# Picking one of the crystals of three elements by its elastic constant C11

Task: which of 13 crystals of three elements has an elastic constant C11 of 126.5 GPa, within 10.0 GPa? We calculate the elastic constant C11 with SevenNet-0 in SevenNet, one candidate at a time. The table below shows the mean nearest-neighbour distance for each candidate. These values come from earlier calculations.

```
candidate             mean nearest-neighbour distance (Å)
YRuBi (half-Heusler)                               2.8723
VFeC (P3m1)                                        1.9534
CeLuSn6 (P4/mmm)                                   3.2711
In2Ni3Pd (I4mm)                                    2.5769
GaFe6Bi (P-6m2)                                    2.5128
TaVC (P3m1)                                        2.0892
Ga2Ni2N (P4/mmm)                                   2.0740
Nd2CuS4 (I4/mmm)                                   2.5341
NaSbSe2 (R-3m)                                     2.9486
In2Ni3Ag (I4mm)                                    2.5504
Al3Sb2As (P3m1)                                    2.5748
Cd2TeSe (P4/mmm)                                   2.9780
CaV2O6 (Fm-3m)                                     1.9660
```

Which candidate comes next? For crystals of three elements, earlier results help. A larger mean nearest-neighbour distance there mostly means a lower elastic constant C11. We start with NaSbSe2. Its elastic constant C11 comes out as 65.6 GPa. This is too low. So we pick a crystal with a smaller mean nearest-neighbour distance: In2Ni3Pd, with 2.5769 Å. It gives 134.3 GPa. The search ends here, after two runs. This is the crystal we looked for.